# Finding the biaxial strain in its plane that gives WMoTe2S2 (single layer) a chosen electron affinity

We look for the biaxial strain in its plane at which WMoTe2S2 (single layer) has an electron affinity of 4.20 eV, within 0.03 eV, using rev-vdW-DF2 in CP2K 2026.2. Only the settings 0, +1.2, +2.4 and +4.8 % are available for runs.

We start at 0 % and obtain 3.87 eV. An extreme setting was used first, and the result was too low. The remaining candidates all lie on one side of it. Next is +1.2 %, with a result of 4.04 eV.

A straight line through the last two runs reaches the target at about +2.3 %. The nearest available setting is +2.4 %, which gives 4.20 eV. This meets the target of 4.20 eV within the tolerance, so no further runs are needed. In total the search took three runs.

The table below lists every run described above, in the order in which it was made.

| strain (%) | electron affinity (eV) |
|---|---|
| 0 | 3.87 |
| 1.2 | 4.04 |
| 2.4 | 4.20 |